This part asks at which pressure the density of ZrNb2Ru2N5 (Imm2) comes to 8.676 g/cm³, with a tolerance of 0.020 g/cm³. To answer this, calculations were run with MACE-MPA-0 in MACE. Only a fixed set of settings is available for the runs, namely 0, 5, 10 and 15 GPa.

The first run, at 5 GPa, gives 8.540 g/cm³.

At this stage the value is too low. Since pressure raises the density, the search moved to 10 GPa, and the calculation there gave 8.672 g/cm³. Since this lies within the tolerance, no further runs are needed.